Goal of this workflow: among 11 crystals of two elements, find one whose maximum zone-centre phonon frequency without LO shift is within 20.0 cm⁻¹ of 504.8 cm⁻¹. The candidates are calculated one at a time in the unnamed code at the r2SCAN level.

For reference, the candidates and their mean nearest-neighbour distances from earlier calculations are:

```
candidate    structure  mean nearest-neighbour distance (Å)
HfN          NiAs type                               2.2661
Si3N4            I-43d                               1.7436
CuO        zinc blende                               1.9327
Si7Ge              R3m                               2.3601
RhSb3             Im-3                               2.6289
LaZn3       Cu3Au type                               3.1404
Al2Cu           I4/mcm                               2.5016
InSn         NiAs type                               3.0818
ZrTe         NiAs type                               2.9312
MgB2            P6/mmm                               2.0121
NbMo2        CdI2 type                               2.7538
```

For crystals of two elements, earlier calculations suggest that as mean nearest-neighbour distance rises, maximum zone-centre phonon frequency without LO shift tends to fall. The choice of the next candidate follows this trend.

The first candidate is InSn, and its maximum zone-centre phonon frequency without LO shift comes out at 122.6 cm⁻¹.

The result is below the target. Next is Si7Ge, whose mean nearest-neighbour distance is smaller at 2.3601 Å, and it comes out at 509.9 cm⁻¹.

Since the value is within the tolerance, this is the crystal the search was meant to find.